For AlWS4 (Cmmm) I wanted the shear strain between [100] and [001] at which the mean nearest-neighbour distance reaches 2.355 Å, within 0.001 Å. I searched for it with optB88-vdW calculations in CP2K. Runs can be done at 0, +1.8, +3.6 and +5.4 % and at no other setting.

At 0 %, the first run gave 2.364 Å. The first run, made at the limit of the available settings, produced a value that was too high. All remaining candidates therefore lay on one side of it, and of these I took +3.6 %, which gave 2.348 Å. A linear estimate from the last two runs points to about +2.0 %. I used +1.8 %, the closest available setting, and it gave 2.356 Å. Since this lies within the tolerance, no further runs were needed. The search took three runs in total.